Selecting from crystals of four elements by minimum direct gap

The question is which of 13 crystals of four elements has a minimum direct gap of 3.645 eV to within 0.100 eV. The minimum direct gap is obtained candidate by candidate from OFR2 calculations in VASP 6.6.1. For reference, the table lists the mean nearest-neighbour distance of each candidate, taken from earlier calculations.

```
candidate,mean nearest-neighbour distance (Å)
InCd2AgSe4 (I-42m),2.610
RbMg4As2P (P4/mmm),2.749
Rb2KNb3O9 (P3m1),2.070
Zr4PdPt3Ge4 (P-43m),2.649
Mg2Zn2CdTe5 (I-4m2),2.695
HgPb2SeS2 (P-3m1),2.884
Ba2TaAlO6 (Fm-3m),2.138
Sr2TaAlO6 (Fm-3m),2.084
MgCd2HgSe4 (I-42m),2.588
Ti4PdPt3Ge4 (P-43m),2.556
AlGaAg2S4 (I-4),2.329
Sr2NbAlO6 (Fm-3m),2.083
AlGaAu2S4 (I-4),2.325
```

Earlier results for crystals of four elements show that those with a larger mean nearest-neighbour distance mostly have a smaller minimum direct gap, and we use this to guide the choice of the next candidate.

The first candidate is Mg2Zn2CdTe5, whose minimum direct gap comes out at 1.666 eV. The result is too low, so we pick Ba2TaAlO6, which has a smaller mean nearest-neighbour distance of 2.138 Å. Its calculation gives 3.687 eV. This is the crystal we were looking for, so the search ends here after two runs.